### Which biaxial strain in the (0001) plane gives Al2In3Sb3As2 (R3m) the in-plane stress we want?

At which biaxial strain in the (0001) plane does the in-plane stress of Al2In3Sb3As2 (R3m) reach 1.66 GPa, to within 0.20 GPa? Calculations with PET-OMat-S in UPET can answer that. The search is confined to -2, -1, +1 and +2 %, as these are the only settings at which runs can be made.

Starting at -2 %, the calculation gives -1.91 GPa.

The result so far is too low, and physics points the way: more stretching needs more tensile stress. Moving accordingly to +1 % gives 0.89 GPa.

A linear estimate puts the target at about +1.8 %. With +2 % as the closest available setting, the calculation returns 1.74 GPa.

Close enough: the search is complete.

Here are all of those runs side by side, in the order in which they were carried out.

| strain (%) | in-plane stress (GPa) |
|---|---|
| -2 | -1.91 |
| 1 | 0.89 |
| 2 | 1.74 |